The aim was to find which of 11 crystals that contain silicon has a Young's modulus of 147.7 GPa, within 9.0 GPa. Candidates were calculated one after another using r2SCAN in the unnamed plane-wave code.

Previous calculations give the volume per atom of all candidates. They are summarised in the table that follows.

```
candidate,structure,volume per atom (Å³)
Si2Ge3C,I-4m2,18.004
MnAl2Si,P6_3/mmc,13.554
V2SiC,P4/mmm,11.646
LiCoIrSi,P3m1,11.069
Zr2TiSiO8,Cmmm,10.920
Si11Sn,R3,21.162
NiRuSi,half-Heusler,13.644
LaSi2Ge2,P-3m1,21.713
ZrHf3Si8,Cm,16.328
Si3Sn,Fmm2,24.722
Re2SiGe,P2_1,14.134
```

Earlier results for crystals that contain silicon show that those with a larger volume per atom mostly have a lower Young's modulus. This trend guides the choice of candidates.

We started with MnAl2Si, which gave 236.2 GPa. With the result above the target, we turned to Si2Ge3C, whose volume per atom of 18.004 Å³ is larger. It yielded 178.8 GPa. A linear estimate from the last two results places the target near a volume per atom of 20.415 Å³. The closest remaining candidate is Si11Sn (21.162 Å³), which gave 151.9 GPa. It is therefore the crystal that was looked for. The search required three runs.